Worked example: finding the share of In replaced by Sc at which AlGa4In3As8 (Pm) reaches a chosen band gap

In this exercise we ask at which share of In replaced by Sc the band gap of AlGa4In3As8 (Pm) reaches 0.52 eV, within 0.04 eV. We answer it with PBEsol calculations in GPAW 26.7.0. The available settings are limited to 0, 33.3, 66.7 and 100 %.

As a starting point we take 100 %, which gives 0.76 eV. We began at one end of the range and got a value above the target. The search can only continue in one direction now. Trying 66.7 % gives 0.50 eV. That meets the target: at 66.7 %, the value is 0.50 eV, which is close enough to 0.52 eV. The search took two runs. For the record, interpolation between the runs puts exactly 0.52 eV at roughly 69.3 %.